Which of 14 crystals of four elements comes to a maximum zone-centre phonon frequency without LO shift of 272 cm⁻¹, within 10 cm⁻¹, is found by calculating the candidates one after another with PET-OMAD-S in UPET 0.3.1. Earlier calculations already provide the bulk modulus of each candidate, as listed below.

```json
[
  {"candidate": "Ti2AlPt2As", "structure": "Pmn2_1", "bulk modulus (GPa)": 166},
  {"candidate": "LiMgRhSn", "structure": "F-43m", "bulk modulus (GPa)": 92},
  {"candidate": "PtSn3SeS7", "structure": "R3m", "bulk modulus (GPa)": 38},
  {"candidate": "Mg2SiGeSe6", "structure": "R3", "bulk modulus (GPa)": 61},
  {"candidate": "Ga2In3As2P3", "structure": "Imm2", "bulk modulus (GPa)": 64},
  {"candidate": "Cd2SiSnP4", "structure": "I-4", "bulk modulus (GPa)": 72},
  {"candidate": "HfTaVN3", "structure": "P3m1", "bulk modulus (GPa)": 266},
  {"candidate": "KSn2PCl6", "structure": "P4/mmm", "bulk modulus (GPa)": 25},
  {"candidate": "Ta2WMoN4", "structure": "P3m1", "bulk modulus (GPa)": 338},
  {"candidate": "RbBa2PCl2", "structure": "P-6m2", "bulk modulus (GPa)": 26},
  {"candidate": "Ga2In2AsN3", "structure": "R3m", "bulk modulus (GPa)": 112},
  {"candidate": "MgZnBeTe3", "structure": "P3m1", "bulk modulus (GPa)": 45},
  {"candidate": "LiIn2AgS4", "structure": "I-4", "bulk modulus (GPa)": 46},
  {"candidate": "Al2In6AsP7", "structure": "P3m1", "bulk modulus (GPa)": 66}
]
```

The choice of candidates is guided by what earlier results show for crystals of four elements: a higher bulk modulus usually comes with a higher maximum zone-centre phonon frequency without LO shift.

First in line is LiMgRhSn, with a result of 365 cm⁻¹. This is too high, so the next candidate should have a lower bulk modulus: RbBa2PCl2, with 26 GPa. It gives 276 cm⁻¹. This result is within the tolerance, and so this crystal is the answer to the search.